## Locating the biaxial strain in the (100) plane at which Mg3Mn4O7 (Immm) attains a given maximum atomic spin moment

Using PBEsol in VASP 6.6.1, we determined the biaxial strain in the (100) plane required for the maximum atomic spin moment of Mg3Mn4O7 (Immm) to equal 4.115 μB within 0.009 μB. Runs are available at -3.6, -2.4, -1.2 and 0 % and at no other settings.

The first calculation, at -3.6 %, gave 4.039 μB. An extreme setting was used for the first run, and its value fell short of the target. The remaining candidates therefore all lay to one side of it. Moving to -2.4 % gave 4.116 μB. The result is within the tolerance, and no further runs were needed. In total the search took two runs.